One candidate at a time, PBEsol calculations in CP2K give the formation energy of 8 crystals that contain carbon, until one reaches -0.87 eV/atom within 0.05 eV/atom. Each candidate's volume per atom, as obtained in earlier calculations, is given in the table.

```
candidate         volume per atom (Å³)
HfSi2C3 (P6_3mc)                  12.0
PtSi2SnC2 (Imm2)                  14.2
SrAs2C (R-3m)                     33.5
Si4Ge4PbC (Cm)                    20.7
Hf5Ge2SnC2 (R3m)                  20.1
V4P2C (P-62m)                     11.5
TiTaSi2C4 (P3m1)                  11.9
Ta2NbCN2 (Pm)                     11.5
```

The choice is guided by earlier results for crystals that contain carbon: where the volume per atom is larger, the formation energy is mostly higher as well.

We start with Hf5Ge2SnC2, which gives -0.15 eV/atom.

Too high, so we move to a smaller volume per atom: V4P2C, with 11.5 Å³, gives -0.88 eV/atom.

This crystal satisfies the target within tolerance and is the one sought.